Problem: at which share of Ga replaced by Al does the band gap of GaIn3Se4 (P3m1) reach 0.720 eV, within 0.020 eV? Calculations with PBE+D3(BJ) in VASP answer this. Runs can be done only at 0, 33.3, 66.7 and 100 %.

A first calculation at 66.7 % yields 0.578 eV. One run cannot tell which way raises the value, so the next is at 0 %. It gives 0.350 eV. The last step went the wrong way, so the next run is at 100 %, on the other side. It gives 0.712 eV. Here the result meets the target of 0.720 eV within the tolerance, and the search is finished.